### Screening crystals that contain tin for a set value of band gap

Among 10 crystals that contain tin, one is sought whose band gap equals 1.23 eV to within 0.05 eV. Candidates are calculated one by one with PBEsol in SIESTA.

Earlier calculations provide the following mean nearest-neighbour distance for the candidates.

| candidate | mean nearest-neighbour distance (Å) |
|---|---|
| Li2MgSn (Heusler) | 2.8735 |
| MgCdSnS3 (P3m1) | 2.7039 |
| Cd2SnS3 (P-3m1) | 2.7439 |
| La3Au4Sn4 (Immm) | 2.9108 |
| WSnTe2S2 (Imm2) | 2.5697 |
| Hf3SnO8 (C2/m) | 2.0772 |
| MgGaInSnN4 (Pm) | 2.0341 |
| TiPtSn (half-Heusler) | 2.6720 |
| AgAu2Sn (P4/mmm) | 2.8841 |
| HfSiSn2O8 (Pmmm) | 1.9683 |

The choice is guided by earlier results for crystals that contain tin. In these, a larger mean nearest-neighbour distance mostly accompanies a smaller band gap. The search starts with WSnTe2S2, which gives 0.00 eV. The value lies below the target. Next comes HfSiSn2O8, which has a smaller mean nearest-neighbour distance, namely 1.9683 Å, and gives 1.20 eV. This crystal fulfils the condition. The search ends after two runs.